## In search of the right biaxial strain in the (001) plane: the strain normal to the plane of Co (fcc)

At which biaxial strain in the (001) plane does the strain normal to the plane of Co (fcc) reach 1.5 %, within 0.3 %? Calculations with PET-OMat-S in UPET are used to answer this question. Calculations are available only at the following settings: -2.4, -1.2, +1.2 and +2.4 %.

A first calculation at +2.4 % yields −3.0 %. It is well established that a crystal that is stretched in a plane usually gets thinner across it. As the current result was too low, the setting +1.2 % was the sensible next choice, and it returned −1.4 %. A straight line through the last two runs reaches the target at about −1.0 %. The nearest available setting is −1.2 %, which gives 1.3 %. With this result inside the tolerance, the search is complete after three runs.

Taken together, the runs described above are set out in the table that follows, in chronological order.

| strain (%) | normal strain (%) |
|---|---|
| 2.4 | −3.0 |
| 1.2 | −1.4 |
| −1.2 | 1.3 |